This entry looks for the share of Al replaced by In at which AlNi (CsCl type) has a lattice parameter c of 5.2999 Å, within 0.0200 Å. The runs use PBEsol in VASP. Only 0, 33.3, 66.7 and 100 % can be used as settings.

First run: 5.2379 Å at 33.3 %.

This falls short of the target. To learn which way the value moves, the next run is at 66.7 %. The result is 5.3065 Å.

This is within the tolerance of the target. The search ends.

The setting for exactly 5.2999 Å is about 63.5 %, by interpolation between runs.